**Screening crystals of space group R3m by effective electron mass**

This search asks which of 9 crystals of space group R3m has an effective electron mass of 0.28 mₑ to within 0.02 mₑ. Candidates are calculated one by one with LDA, using FLEUR. Structure relaxation had been done separately, with r2SCAN+D3(BJ). Here are the band gaps of the candidates, from calculations done before.

```
candidate,band gap (eV)
WS2,0.96
CdPbTe2,0.47
GaInS2,0.81
Al2SeS,1.20
In2SeS,0.45
GaSe,0.73
BiSbTeSe2,0.46
Sb2TeSeS,0.65
MoS2,0.82
```

Earlier results for crystals of space group R3m show that those with a larger band gap mostly have a larger effective electron mass. This guides the choice of candidates.

The search begins with MoS2. Its calculated effective electron mass is 0.64 mₑ. This is too high, so we go to a crystal with a smaller band gap: CdPbTe2, whose band gap is 0.47 eV. It gives 0.28 mₑ. This is the crystal we were after, which ends the search after two runs.